Among 8 crystals that contain barium, the search looks for a formation energy of -1.9417 eV/atom, within 0.1000 eV/atom. Each candidate receives its own calculation with PBEsol in GPAW. Earlier calculations provide the mean nearest-neighbour distance of every candidate. The table shows these values.

```json
[
  {"candidate": "BaSrF4", "structure": "P4/nmm", "mean nearest-neighbour distance (Å)": 2.567},
  {"candidate": "Ba4TeSe3", "structure": "Pm-3m", "mean nearest-neighbour distance (Å)": 3.340},
  {"candidate": "BaSnSO2", "structure": "P4/mmm", "mean nearest-neighbour distance (Å)": 2.362},
  {"candidate": "Ba2HfPbO6", "structure": "P4/mmm", "mean nearest-neighbour distance (Å)": 2.265},
  {"candidate": "BaSrAlGa3", "structure": "P3m1", "mean nearest-neighbour distance (Å)": 2.857},
  {"candidate": "RbKBa6", "structure": "P-6m2", "mean nearest-neighbour distance (Å)": 4.368},
  {"candidate": "Ba2ZrMoO6", "structure": "Fm-3m", "mean nearest-neighbour distance (Å)": 2.188},
  {"candidate": "BaRu2P2", "structure": "I4/mmm", "mean nearest-neighbour distance (Å)": 2.527}
]
```

In earlier results for crystals that contain barium, the formation energy is mostly higher when the mean nearest-neighbour distance is larger. The candidates are chosen with this in mind.

RbKBa6 comes first and gives 0.1208 eV/atom.

Too high. A candidate with a smaller mean nearest-neighbour distance follows, namely Ba4TeSe3 at 3.340 Å, and yields -1.9472 eV/atom.

This crystal is the one the search looks for, so the search stops here.